## Biaxial strain in the (100) plane and the volume per atom of Ta5WN3 (Cm)

Calculations with PET-OMAD-S in UPET show at which biaxial strain in the (100) plane the volume per atom of Ta5WN3 (Cm) comes to 12.62 Å³, within 0.02 Å³. The calculations can be done at -3, -2, -1 and 0 % only.

A first run at 0 % gives 12.90 Å³. The value so far is too high. It is known that stretching a crystal usually gives it more volume. The next run therefore used -1 % and gave 12.77 Å³. By a linear estimate from the last two runs, the target lies near -2.2 %. The closest setting is -2 %. Its result is 12.62 Å³. This matches the target within the tolerance, so the search ends after three runs.